For InAlN2 (P3m1) we seek the biaxial strain in the (0001) plane that brings its mean nearest-neighbour distance to 1.955 Å, allowing a tolerance of 0.001 Å. The calculations are run with PBE in Quantum ESPRESSO. It should be borne in mind that the computations are limited to -2, -1, 0, +1 and +2 %.

We begin at 0 % and obtain 1.969 Å.

As the current value is too high and stretching a crystal usually moves its atoms apart, the search moves to -2 %. This gives 1.955 Å. We are within the tolerance, so the search is complete.